Candidate by candidate, SevenNet-l3i5 calculations in SevenNet test 10 crystals of four elements for a shear modulus within 2.00 GPa of 93.86 GPa. Each candidate's volume per atom comes from earlier calculations and appears in the table below.

| candidate | structure | volume per atom (Å³) |
|---|---|---|
| Sr2TaAlO6 | P4/mcc | 12.279 |
| Ba2ZrRuO6 | Fm-3m | 14.315 |
| Hf2SiSnO8 | Pmmn | 11.411 |
| NbRuPb2O6 | P4/mmm | 13.404 |
| BaSr2Hf3O9 | P-3m1 | 14.414 |
| CeNi2SiGe | I4mm | 16.081 |
| CdPb5Se2S4 | C2/m | 27.047 |
| LaLuAl2O6 | Fm-3m | 10.531 |
| NiRuSiGe | Pm | 13.712 |
| ZrSn2PbO6 | P4/mmm | 15.215 |

In earlier results for crystals of four elements, candidates whose volume per atom is larger mostly have a shear modulus that is lower. This guides which one the search tries.

Ba2ZrRuO6 goes first, with a shear modulus of 77.76 GPa.

Since the value lies below the target, we choose Sr2TaAlO6 for its smaller volume per atom, 12.279 Å³. Its result is 94.28 GPa.

With that, the search finds its crystal and ends.